This report tracks a search among 10 crystals of three elements for a c-axis product of resistivity and mean free path of 6.49 ×10⁻¹⁶ Ω m² within 0.50 ×10⁻¹⁶ Ω m², using PBEsol in the unnamed plane-wave code, one candidate per run.

Earlier calculations have already provided the volume per atom of every candidate:

\begin{tabular}{lrr}
\hline
candidate & structure & volume per atom (Å³) \\
\hline
Ta3GaRu2 & P4/mmm & 15.86 \\
PtIrSi2 & P4/mmm & 13.61 \\
TiMoN & R3m & 11.94 \\
Ag2AuSb & P-3m1 & 19.21 \\
NaCuSi & P6\_3/mmc & 19.55 \\
NiIrRu2 & P3m1 & 12.91 \\
Mo2SiC & P-6m2 & 12.28 \\
TaAl3Rh2 & P4mm & 14.40 \\
TiVB2 & P4/mmm & 10.35 \\
VRuN2 & P-6m2 & 9.01 \\
\hline
\end{tabular}

Earlier results for crystals of three elements show that those with a larger volume per atom mostly have a larger c-axis product of resistivity and mean free path. This guides the choice. We start with TaAl3Rh2. Its c-axis product of resistivity and mean free path comes out as 19.04 ×10⁻¹⁶ Ω m². Since the value is too high, we pick VRuN2, whose volume per atom is smaller at 9.01 Å³. The result is 6.50 ×10⁻¹⁶ Ω m². This is the crystal that was looked for, and the search ends.